Here we have 13 crystals that contain silicon. We want one whose effective electron mass is 0.26 mₑ, give or take 0.01 mₑ. The runs use r2SCAN in the unnamed plane-wave code, one candidate at a time. Earlier calculations give the band gap of each candidate. The table below lists them.

\begin{tabular}{lrr}
\hline
candidate & structure & band gap (eV) \\
\hline
MgCdSi2As2P2 & P-4 & 1.66 \\
Si3GeSn2 & Cm & 0.33 \\
Mg4Si3SnN8 & P3m1 & 1.34 \\
SiGe6O8 & F-43m & 2.80 \\
TiSiO4 & P6\_3mc & 4.57 \\
Mg2SiGeAs4 & I-4 & 1.46 \\
HfSiGe4Sn2O16 & P1 & 3.74 \\
SnSiO4 & Cmmm & 3.02 \\
Mg2SiGeSe6 & R3 & 0.63 \\
CdSiO3 & Imm2 & 2.27 \\
Mg2SiGeO6 & R3 & 5.64 \\
SiGeO4 & F-43m & 5.12 \\
Al2SiGeO7 & Cm & 4.55 \\
\hline
\end{tabular}

We choose the next candidate with a rule from earlier results. For crystals that contain silicon, the effective electron mass is mostly larger when the band gap is larger.

First we calculate Mg2SiGeO6. Its effective electron mass is 0.42 mₑ. Too high. We need a smaller band gap, so we take SiGeO4 (5.12 eV). It gives 0.50 mₑ. This goes against our guide. The result for SiGeO4 is further from the target. Clearly the band gap does not decide everything. The search goes on. To bring the value down, a crystal with a smaller band gap is chosen. This is Al2SiGeO7 (4.55 eV), which gives 0.46 mₑ. The straight line through the last two results reaches the target at a band gap of about 1.70 eV, and MgCdSi2As2P2 (1.66 eV) is closest among those left. It gives 0.47 mₑ. The rule of thumb did not work for MgCdSi2As2P2. Its result lies further from the target. The band gap is only part of the story. We go on. We are above the target, and a crystal with a smaller band gap comes next: Mg4Si3SnN8, at 1.34 eV. Its result is 0.26 mₑ. This is the crystal we want. It took five runs to find it.